# The shear modulus across crystals that contain gallium and the search for a target value

Which of 11 crystals that contain gallium has a shear modulus of 58.72 GPa, within 1.00 GPa? The shear modulus is calculated for one candidate at a time with PET-MAD-S 1.6 in UPET 0.3.1.

For each candidate, the mean nearest-neighbour distance from earlier calculations is given in the table below.

```
candidate    structure  mean nearest-neighbour distance (Å)
GaIn6Sb7           R3m                               2.7919
GaCuSeS           Pmm2                               2.3230
Al3Ga3As2N4       P3m1                               1.9913
Al3GaB2N6         P31m                               1.7045
Ga3AlAs4         Pm-3m                               2.6557
Ga4Sb2AsP           Pm                               2.4614
Al3GaSb2As2       P3m1                               2.5198
AlGa2As2P           P1                               2.4083
Li5GaTeN2       P4/mmm                               2.1139
Ga2InAs3          P3m1                               2.4815
AlGa3Bi3P         Pmm2                               2.6288
```

Earlier results for crystals that contain gallium show a tendency for the shear modulus to be lower when the mean nearest-neighbour distance is larger. This is used to guide the selection.

Starting with Ga2InAs3, we obtain a shear modulus of 33.85 GPa. With the result below the target, we continue with GaCuSeS, whose mean nearest-neighbour distance is smaller at 2.3230 Å. It gives 32.02 GPa. The calculation for GaCuSeS does not follow the rule of thumb, since the result moves away from the target. Other factors besides the mean nearest-neighbour distance matter, so we continue. Since the result is too low, the next candidate should have a smaller mean nearest-neighbour distance. We choose Al3Ga3As2N4, with 1.9913 Å, and obtain 58.65 GPa. This crystal is therefore the one that was sought, and the search ends after three runs.